Among 15 crystals that contain iron, one with a mean nearest-neighbour distance of 2.048 Å, within 0.030 Å, was to be found. Candidates were calculated one at a time with LDA in VASP 6.6.1.

The following table lists the mean atomic mass of each candidate, as already known:

<table>
<tr><th>candidate</th><th>structure</th><th>mean atomic mass (u)</th></tr>
<tr><td>FeNi3Ag2O8</td><td>R-3m</td><td>41</td></tr>
<tr><td>LaFeAsO</td><td>P4/nmm</td><td>71</td></tr>
<tr><td>Sr3Fe2O6</td><td>I4/mmm</td><td>43</td></tr>
<tr><td>Fe4Co3Pd</td><td>P4/mmm</td><td>63</td></tr>
<tr><td>Mg3FeTe4</td><td>P-4m2</td><td>80</td></tr>
<tr><td>MnFe2</td><td>CdI2 type</td><td>56</td></tr>
<tr><td>FeAsS</td><td>P2_1/c</td><td>54</td></tr>
<tr><td>VFeO4</td><td>Cmmm</td><td>28</td></tr>
<tr><td>Fe3Ge2</td><td>P-6m2</td><td>63</td></tr>
<tr><td>Mn2Fe5PtB4</td><td>Pm</td><td>52</td></tr>
<tr><td>InFeO3</td><td>P6_3/mmc</td><td>44</td></tr>
<tr><td>SrFeSO2</td><td>P4/mmm</td><td>42</td></tr>
<tr><td>FePt3</td><td>Cu3Au type</td><td>160</td></tr>
<tr><td>GaFeAg2Te4</td><td>I-4</td><td>106</td></tr>
<tr><td>Mn2FeNi3</td><td>Cmmm</td><td>57</td></tr>
</table>

Among crystals that contain iron, earlier results indicate that the mean nearest-neighbour distance is mostly larger where the mean atomic mass is higher. This served as a guide in the search. The search was started with InFeO3, which gave 1.940 Å. Too low a result was obtained, and the next candidate, Mn2FeNi3, was picked for its higher mean atomic mass of 57 u. Its result is 2.343 Å. To bring the result down, Mn2Fe5PtB4 was taken next, as its mean atomic mass of 52 u is lower. It gave 2.056 Å. With this value the target of 2.048 Å is reached within the tolerance, and this crystal was taken as the answer after three runs.